Finding a crystal with a set band gap among crystals of three elements

Which of 10 crystals of three elements has a band gap of 2.6 eV, within 0.1 eV? The search answers this by calculating one candidate at a time with PBE+D3(BJ) in Quantum ESPRESSO. These calculations start from structures relaxed with PBEsol. The following table gives the mean atomic mass of each candidate, known beforehand.

| candidate | structure | mean atomic mass (u) |
|---|---|---|
| K2Si4O9 | P-1 | 22.3 |
| BaLaCd4 | F-43m | 121.0 |
| GaInSb2 | P-4m2 | 107.0 |
| Mg5ZnO6 | Cm | 23.6 |
| Al3GaSb4 | P-43m | 79.7 |
| LaAl2Ge2 | P-3m1 | 67.6 |
| AlGa2N3 | Cmc2_1 | 34.7 |
| Rb2HgO2 | I4/mmm | 80.7 |
| Ga4InSb5 | R3m | 100.3 |
| HgGeO3 | R32 | 64.2 |

Within crystals of three elements, the band gap is mostly smaller where the mean atomic mass is higher. This rule from earlier results directs the search.

1. The first run is for GaInSb2. It gives 0.0 eV.
2. The result is too low. So the search turns to a lower mean atomic mass. The choice is HgGeO3, at 64.2 u. Its result is 0.0 eV.
3. The value is below the target. The next candidate should have a lower mean atomic mass. K2Si4O9 has 22.3 u, and it gives 4.6 eV.
4. A linear estimate gives about 40.5 u for the mean atomic mass. Among the remaining crystals, AlGa2N3 at 34.7 u is nearest. It gives 2.7 eV.

This value is close enough to the target. No further crystal is checked.